This section determines the thickness of a film with (11-20) faces at which Cd2TeSe (P3m1) attains an electron affinity of 4.30 eV, within 0.02 eV, using PBEsol calculations carried out in VASP 6.6.1. Calculations are available at 6.7, 8.9, 11.1 and 13.3 Å and at no other settings.

A first calculation is made at 8.9 Å and returns 4.06 eV. Because one result cannot indicate the direction, and this one lies below the target, a second point at 13.3 Å is calculated. It comes out at 4.29 eV. Here the result agrees with the target of 4.30 eV to within the tolerance, and the search closes after two runs.